Selecting one of the crystals that contain sulfur by its formation energy

Among 9 crystals that contain sulfur, the aim is to find one whose formation energy is -0.6122 eV/atom, within 0.0300 eV/atom. Each candidate is calculated in turn with SevenNet-0+D3(BJ) using SevenNet.

The following values of volume per atom come from earlier calculations on the candidates.

```
candidate,structure,volume per atom (Å³)
Bi3SbTe3S3,R3m,28.4
Bi4Sb4Te3Se3S6,Pm,27.1
ZnGa2Se2S2,Cmm2,22.1
Ti2SO,Imm2,12.2
ZnIn2Se2S2,Cmm2,25.3
CaWS4,I4_1/a,23.3
NaSbS3,R3c,22.6
LiNbS3,R3c,18.8
Sb8Se3S9,Pm,23.7
```

For crystals that contain sulfur, earlier results suggest that the formation energy is mostly higher where the volume per atom is larger. The choice of candidates follows this trend.

The search starts with Bi4Sb4Te3Se3S6, whose formation energy comes out as -0.3021 eV/atom. To bring the value down, a crystal with a smaller volume per atom is chosen: Sb8Se3S9, at 23.7 Å³. It gives -0.3709 eV/atom. Since the value is too high, the search turns to a smaller volume per atom, choosing ZnGa2Se2S2 (22.1 Å³). It gives -0.7259 eV/atom. A straight line through the last two results puts the target at a volume per atom of about 22.6 Å³. Among the crystals left, NaSbS3 comes nearest, at 22.6 Å³, and gives -0.4265 eV/atom. The search ended without a match. Judging by the results so far and the rule that guided the search, the wanted crystal should have a volume per atom between 22.1 Å³ and 22.6 Å³, but none of the untried candidates falls in that range. The closest result was that of ZnGa2Se2S2, at -0.7259 eV/atom.